A crystal with a minimum direct gap of 3.691 eV, within 0.100 eV, was sought among 12 crystals of three elements. The minimum direct gap was calculated for one candidate after another with vdW-DF-cx in SIESTA 5.4.2. Before these calculations, the structures were relaxed with r2SCAN.

Below, each candidate is given with its mean atomic mass, which was known in advance.

| candidate | mean atomic mass (u) |
|---|---|
| Na2SeO4 (Fddd) | 27.0 |
| TaNbO5 (Cmcm) | 50.6 |
| NaMnBi (P4/nmm) | 95.6 |
| ScInO3 (P3m1) | 41.6 |
| LuVO4 (I4_1/amd) | 48.3 |
| Zr3HfO8 (Pmmm) | 48.3 |
| HfPbO3 (P6_3/mmc) | 86.7 |
| Ge3SnO7 (C2) | 40.8 |
| Al5InN6 (Cm) | 27.8 |
| LiTaS3 (R3c) | 56.8 |
| NaCu7O4 (C2/m) | 44.3 |
| Si3GeO8 (Fmm2) | 23.7 |

Among crystals of three elements, earlier results indicate that the minimum direct gap is mostly smaller where the mean atomic mass is higher. This served as a guide in the search. The first candidate taken was HfPbO3, and its minimum direct gap came out as 2.977 eV. To bring the result up, LiTaS3 was taken next, as its mean atomic mass of 56.8 u is lower. It gave 0.980 eV. The rule of thumb did not hold for LiTaS3: its result lies further from the target. So more than the mean atomic mass counts, and further candidates were calculated. To bring the result up, Si3GeO8 was taken next, as its mean atomic mass of 23.7 u is lower. It gave 5.141 eV. A linear estimate from the last two results places the target at a mean atomic mass of about 35.2 u. The nearest remaining candidate is Ge3SnO7, at 40.8 u, which gave 2.109 eV. By a linear estimate through the last two results, the target lies at a mean atomic mass of about 31.9 u. Among the remaining candidates, Al5InN6 is closest, at 27.8 u, and gave 2.813 eV. Too low, so the search moved to a lower mean atomic mass, choosing Na2SeO4 at 27.0 u. It gave 3.625 eV. The target of 3.691 eV is met within the tolerance, so this crystal is the one that was sought.